### Minimum direct gap among crystals that contain tellurium

Search across 8 crystals that contain tellurium. Target minimum direct gap: 2.48 eV ± 0.08 eV. Each candidate is run with PBE in ABINIT. Before this step, each structure was relaxed with PBEsol.

The table lists the known mean atomic mass of each candidate.

```
candidate	structure	mean atomic mass (u)
CdTe	zinc blende	120
Cd5Te4S	R3m	110
ZnCdTe2	P3m1	108
Ba2CaTeO6	I4/m	54
Rb2TeBr3Cl3	R3m	72
Cd5HgTe6	P3m1	127
ZnCdTe2	P-4m2	108
CdTe	wurtzite	120
```

For crystals that contain tellurium, a higher mean atomic mass has mostly gone with a smaller minimum direct gap in earlier results. That trend steers the selection. Starting with Ba2CaTeO6, the minimum direct gap comes out as 3.25 eV. The result is above target, so Rb2TeBr3Cl3, with a higher mean atomic mass of 72 u, is next. It gives 2.45 eV. This crystal meets the target within tolerance. The search stops here.